Among 10 crystals of space group P3m1, one is sought whose minimum optical phonon frequency equals 63 cm⁻¹ within 5 cm⁻¹. The candidates are calculated one after the other with PBE in GPAW.

Earlier calculations provide the bulk modulus for every candidate, as shown below.

\begin{tabular}{lr}
\hline
candidate & bulk modulus (GPa) \\
\hline
ZnCd2S3 & 57.83 \\
Al2BSb2As & 63.58 \\
Zn2HgTe2S & 43.78 \\
NbVC & 215.87 \\
ZnSiN2 & 168.30 \\
Si5Sn & 74.64 \\
In3SbAsP & 45.15 \\
InBSbP & 70.55 \\
LiInS2 & 32.61 \\
YScGaN3 & 185.06 \\
\hline
\end{tabular}

The choice is guided by earlier results for crystals of space group P3m1: where the bulk modulus is higher, the minimum optical phonon frequency is mostly higher as well.

For Zn2HgTe2S, the first candidate, the calculation gives 24 cm⁻¹. Since the value is too low, a candidate with a higher bulk modulus is chosen, namely Si5Sn (74.64 GPa). The calculation gives 67 cm⁻¹. As this agrees with the target value of 63 cm⁻¹ within the tolerance, this crystal is the one sought.